We searched 14 crystals that contain cadmium for one with an effective electron mass of 0.529 mₑ, to within 0.020 mₑ. Candidates were calculated one after the other with PBEsol in VASP 6.6.1.

From earlier calculations, the minimum direct gap of each candidate is known. We list these values here.

```
candidate          minimum direct gap (eV)
ZnCdSiO4 (Pmc2_1)                     1.54
Cd7HgTe8 (Cm)                         0.46
ZnAl3GaCdO8 (R3m)                     2.82
Mg2ZnCdO4 (Pmm2)                      2.12
RbCdH2I3O (Cc)                        2.60
MgZn2CdSe4 (Amm2)                     1.19
GaInCdSe4 (P222)                      0.84
Cd4Te3Se (R3m)                        0.30
LaScCdO4 (I4mm)                       1.70
CdSi2PbO7 (C2)                        1.55
MgCdSn2O4 (Pm)                        1.04
Nb2Cd2O7 (Fd-3m)                      2.33
Cd2Bi2S4IBr (Cm)                      1.73
MgZnCd2O4 (Cm)                        0.38
```

The choice is guided by earlier results for crystals that contain cadmium: those with a larger minimum direct gap mostly also have a larger effective electron mass.

1. Starting with LaScCdO4, we obtain an effective electron mass of 0.676 mₑ.
2. This is too high, so the next candidate should have a smaller minimum direct gap. We chose MgCdSn2O4, with a minimum direct gap of 1.04 eV, which gives 0.535 mₑ.

This crystal therefore meets the requirement, and no further candidates need to be calculated.